**Matching a wanted formation energy across crystals that contain boron**

Which of 12 crystals that contain boron has a formation energy of 0.44 eV/atom within 0.06 eV/atom? Formation energy is calculated one candidate at a time with PET-OMAD-S in UPET.

Each candidate's mean nearest-neighbour distance is already known from earlier calculations:

```
candidate	structure	mean nearest-neighbour distance (Å)
Ga2InBAs4	Pm	2.2931
ScAl2GaB2N6	Cm	1.7138
AlIn2BAs4	Cm	2.3200
Ti2B	Fd-3m	2.1792
Cd3Si3B2C2	P-6m2	2.1280
Sc3AlBN5	Cm	1.8689
YZr3B8	P6/mmm	2.0578
Sc6AlB2Sb	P4/mmm	2.4769
InBC	P6_3/mmc	2.0261
KNa2BN2	I4/mmm	1.9807
MoB	I4_1/amd	2.0827
NbVB	P3m1	2.1510
```

Earlier results for crystals that contain boron show that a larger mean nearest-neighbour distance mostly goes with a higher formation energy. This guides the choice of candidates.

Starting with Cd3Si3B2C2: formation energy 0.73 eV/atom.

The result is too high, which points to a smaller mean nearest-neighbour distance. The next candidate is therefore InBC, with a mean nearest-neighbour distance of 2.0261 Å, and it gives 0.42 eV/atom.

Close enough to 0.44 eV/atom, so this is the crystal sought.